Aim: the pressure that brings the density of BN (zinc blende) to 3.61 g/cm³, within 0.01 g/cm³. Method: r2SCAN in GPAW. I can run the calculations only at the following settings: 0, 4, 8, 12 and 16 GPa.

At 8 GPa, the first calculation yields 3.58 g/cm³. The result so far is too low. Since pressure raises the density, I move to 16 GPa, which gives 3.65 g/cm³.

From a straight line through the last two results, I expect the target near 11.4 GPa. At 12 GPa, the nearest setting I can use, the result is 3.61 g/cm³. The result lies within the tolerance. I end the search after three runs.